At which biaxial strain in the (0001) plane does Mg2TiGeO6 (R3) have a minimum direct gap of 3.12 eV, within 0.01 eV? To find out, we run BLYP calculations in SIESTA 5.4.2 at several settings. The calculations use crystal structures that had already been relaxed with another method, PBE. Calculations are available only at -0.5, 0, +0.5 and +1 %, so the answer has to be chosen from among these settings.

At 0 %, the first run gives a value of 3.18 eV. That lies above the target. To learn which way to move, we add a run at +1 %, which gives 3.12 eV. Since this lies within the tolerance of the target value, we stop here, having made two runs in total.